## Tuning the electron affinity of Ge4Te3S (single layer) by biaxial strain in its plane

At which biaxial strain in its plane does the electron affinity of Ge4Te3S (single layer) reach 2.92 eV, within 0.01 eV? Calculations with PBE0@PBE in GPAW 26.7.0 answer this. The crystal structures were relaxed with PBE before these calculations. Values are available at 0, +0.8, +1.6 and +2.4 %. Other settings have no entries.

The search begins at 0 %, with a result of 2.90 eV. The first result, from an end setting, was too low. Settings on one side are all that is left. We try +1.6 % next. The result is 2.96 eV. By a straight line through the last two points, the target lies at about +0.53 %. Nearest setting: +0.8 %. Result: 2.92 eV. That is within the tolerance. In total the search took three runs.

Below is the full list of runs, in the order they were made.

```
strain (%)  electron affinity (eV)
0                             2.90
1.6                           2.96
0.8                           2.92
```